**Finding the share of V replaced by Ta at which V (bcc) reaches a given entropy at 298 K**

In this exercise we look for the share of V replaced by Ta at which V (bcc) has an entropy at 298 K of 33.03 J/(K·mol of atoms), within 0.60 J/(K·mol of atoms). The calculations are done with PBEsol in VASP. In this exercise the calculations can be carried out only at the settings 0, 25, 50, 75 and 100 %, so the answer must be chosen from among these values.

The first run, at 100 %, gives 41.25 J/(K·mol of atoms). The value from the first run, made at an extreme setting, is too high. Because no setting lies further out on that side, the search must turn toward the others, and the next run, with 75 %, gives 38.63 J/(K·mol of atoms).

From a linear estimate through the last two runs, the target should lie near 22 %. The closest setting on offer is 25 %, which gives 32.98 J/(K·mol of atoms). This is within the tolerance of the target, so the search ends here.